Using r2SCAN in the unnamed code, we search for the pressure at which the density of AlGaIn2AsP3 (Pmm2) equals 4.416 g/cm³ within 0.008 g/cm³. Runs are possible only at 0, 1, 2 and 3 GPa.

At 0 GPa, the first run gives 4.357 g/cm³. It is known that pressure raises the density. With the value too low, the next setting is 1 GPa, and it gives 4.415 g/cm³. This is within tolerance of the target, so the search ends.